The volume per atom of Sr3CrN3 (P6_3/m) is to be brought to 19.99 Å³, within 0.01 Å³, by adjusting the strain along [0001] under uniaxial stress. Each run is a PBE calculation in VASP 6.6.1. Only the settings 0, +1, +2 and +3 % may be used for the runs.

The first calculation, at +3 %, yields 20.06 Å³.

The last value was too high, and stretching a crystal usually gives it more volume. Accordingly, +2 % is tried next and yields 19.99 Å³.

That result lies within the tolerance, and the search is complete.